Finding a suitable density among crystals that contain oxygen

In this example we search 9 crystals that contain oxygen for one with a density of 6.488 g/cm³, within 0.080 g/cm³. Each candidate's density is calculated in turn with SevenNet-l3i5 in SevenNet. The table below lists the mean atomic mass of each candidate, which is already known.

```
candidate   structure  mean atomic mass (u)
Ca2ZrHfO6       Fm-3m                    45
Sr3HfSn2O9     P4/mmm                    55
ZrSeO           P2_13                    62
SrTiBi2O6         R32                    65
Na2ZnGeO4        C2/m                    31
CoO         rock salt                    37
ScTaSi2O8       I-4m2                    34
CaZrO3           Pnma                    36
NaSmO2       P6_3/mmc                    51
```

Among crystals that contain oxygen, a higher mean atomic mass has mostly gone with a higher density in earlier results, and this helps us decide what to try next.

Our first calculation is for CoO, and it gives 6.307 g/cm³. We are below the target, so we go to Ca2ZrHfO6, whose mean atomic mass is higher at 45 u. This gives 5.242 g/cm³. This time the rule of thumb fails: Ca2ZrHfO6 is further from the target than before. So mean atomic mass is not all that counts, and we keep going. We are below the target, so we go to SrTiBi2O6, whose mean atomic mass is higher at 65 u. This gives 6.520 g/cm³. This lies within the tolerance, so we have found our crystal after three runs.